This search covers 9 crystals that contain barium. It looks for a formation energy of -1.1816 eV/atom, within 0.0700 eV/atom. Each run is a PBE calculation in SIESTA for a single candidate.

Known values of the volume per atom from earlier calculations are listed for all candidates.

```json
[
  {"candidate": "BaPd2As2", "structure": "C2/m", "volume per atom (Å³)": 22.07},
  {"candidate": "BaCaIN", "structure": "Pmm2", "volume per atom (Å³)": 33.63},
  {"candidate": "Ba2FeSnO6", "structure": "Pmmm", "volume per atom (Å³)": 13.86},
  {"candidate": "BaLi2MgP2O8", "structure": "P-3", "volume per atom (Å³)": 11.55},
  {"candidate": "Ba2RuSnO6", "structure": "P4/mmm", "volume per atom (Å³)": 14.19},
  {"candidate": "BaZrSnPbO6", "structure": "F-43m", "volume per atom (Å³)": 14.73},
  {"candidate": "BaCaTiNbO6", "structure": "Pmmm", "volume per atom (Å³)": 13.00},
  {"candidate": "Ba2PbO4", "structure": "Pbam", "volume per atom (Å³)": 18.58},
  {"candidate": "Ba2SrTi3O9", "structure": "Cmmm", "volume per atom (Å³)": 12.74}
]
```

Guide for the search: earlier results for crystals that contain barium. In these, the formation energy is mostly higher where the volume per atom is larger. Run 1: Ba2SrTi3O9. Result: -3.3330 eV/atom. Too low. The next pick is BaCaIN, whose volume per atom is larger, at 33.63 Å³. It gives -1.2116 eV/atom. This crystal matches the target of -1.1816 eV/atom. The search is complete after two runs.